To find the pressure that brings the lattice parameter a of CdCu2SnO4 (P-3m1) to 3.31 Å (within 0.01 Å), I ran a series of MACE-MPA-0 calculations with MACE. Only the following settings are available for the runs: 0, 5, 10, 15 and 20 GPa.

Starting at 0 GPa, the run gives 3.45 Å. The value so far is too high. Since pressure usually shortens the lattice parameters, the next setting to try is 5 GPa, and that gives 3.37 Å. Drawing a straight line through the last two points puts the target near 8.8 GPa. The closest setting I can use is 10 GPa, and it gives 3.31 Å. The result is within the tolerance around the target, which ends the search after three runs.